The task is to pick, from 8 crystals with the fluorite structure, a crystal with a lattice parameter a of 6.827 Å within 0.080 Å. We calculate the lattice parameter a with LDA in VASP, one candidate at a time.

For each candidate, the mean atomic mass is known in advance, as listed here.

| candidate | mean atomic mass (u) |
|---|---|
| ZrH2 | 31.08 |
| SmBr2 | 103.39 |
| TiH2 | 16.63 |
| HfO2 | 70.16 |
| CoSi2 | 38.37 |
| PbO2 | 79.73 |
| SnO2 | 50.24 |
| SiTe2 | 94.43 |

Earlier results for crystals with the fluorite structure show that those with a higher mean atomic mass mostly have a larger lattice parameter a. This guides the choice of the next candidate.

We begin with ZrH2, which gives 4.739 Å.

The result is too low. Following the rule of thumb, we pick SiTe2, which has a higher mean atomic mass of 94.43 u, and obtain 6.799 Å.

That settles the search: this crystal is the one that was looked for.